At which pressure does MnGa (P4/mmm) attain a lattice parameter a of 2.719 Å, within a tolerance of 0.002 Å? Calculations with PBE in GPAW are used to answer this. Runs can be carried out at 0, 3, 6 and 9 GPa only.

An initial calculation at 9 GPa yields 2.675 Å. At this stage the result is too low. It is known that pressure usually shortens the lattice parameters. The search therefore moves to 3 GPa, where the calculated value is 2.703 Å. Fitting a straight line to the two most recent runs gives an estimate of about −0.4 GPa. The nearest setting that can be used is 0 GPa, where the result is 2.718 Å. This is sufficiently close to 2.719 Å, and the search concludes at this point.